### Selecting from crystals that contain yttrium by their maximum zone-centre phonon frequency without LO shift

Here we search among 10 crystals that contain yttrium for one with a maximum zone-centre phonon frequency without LO shift of 133.8 cm⁻¹, within 30.0 cm⁻¹. Each candidate is calculated in turn with PET-OMat-S in UPET.

Before starting, we gather the volumes per atom of the candidates from earlier calculations, as shown in the table below.

| candidate | structure | volume per atom (Å³) |
|---|---|---|
| La3YAl4O12 | Im-3m | 10.9 |
| LaYTa2S8 | Cm | 23.9 |
| YMnAl | P4/nmm | 20.5 |
| YHf2Ta | Pmm2 | 23.0 |
| YInP2 | R-3m | 22.1 |
| GdYSb2 | R-3m | 30.4 |
| YMnS3 | cubic perovskite | 19.4 |
| YNi2P2C | I4/mmm | 13.5 |
| YNbCS | R3m | 16.0 |
| YMg2VO6 | Cc | 12.8 |

Previous results for crystals that contain yttrium point to a simple trend, in which those with a larger volume per atom mostly have a lower maximum zone-centre phonon frequency without LO shift. The choice of candidates follows this trend.

LaYTa2S8 goes first, with a maximum zone-centre phonon frequency without LO shift of 437.4 cm⁻¹. The value is too high. GdYSb2 has a larger volume per atom, namely 30.4 Å³, so it comes next, giving 160.2 cm⁻¹. This is the crystal we were looking for, and the search ends here.